**Which of the crystals of two elements comes closest to a target minimum direct gap**

The question is which of 13 crystals of two elements has a minimum direct gap of 2.2 eV, within 0.2 eV. The minimum direct gap is calculated with TPSS in VASP, one candidate at a time. Structures came from an earlier relaxation with r2SCAN.

Below is the mean atomic mass of each candidate, which is known in advance.

```
candidate  structure  mean atomic mass (u)
ZrO2        I4_1/amd                  41.1
ZrO2            Pbca                  41.1
SiGe3          P-6m2                  61.5
CoSb3           Im-3                 106.1
TiO2            C2/m                  26.6
BeO         P4_2/mnm                  12.5
SnO2            Fddd                  50.2
TiO2        I4_1/amd                  26.6
FeSi           P2_13                  42.0
Y2O3            R-3c                  45.2
ZrO2        P4_2/mnm                  41.1
GeO2            Pccn                  34.9
ZrO2          P3_121                  41.1
```

To pick the next candidate, it helps that earlier results for crystals of two elements show the minimum direct gap mostly falling as the mean atomic mass rises: a higher mean atomic mass tends to mean a smaller minimum direct gap.

I began with ZrO2 (I4_1/amd) and got a minimum direct gap of 4.3 eV. Too high. Moving to a higher mean atomic mass, the next candidate is SiGe3 at 61.5 u, giving 0.4 eV. The last two results, joined by a straight line, reach the target at a mean atomic mass of about 52.1 u. So next is SnO2, with 50.2 u, giving 2.3 eV. Close enough: this is the crystal that was wanted.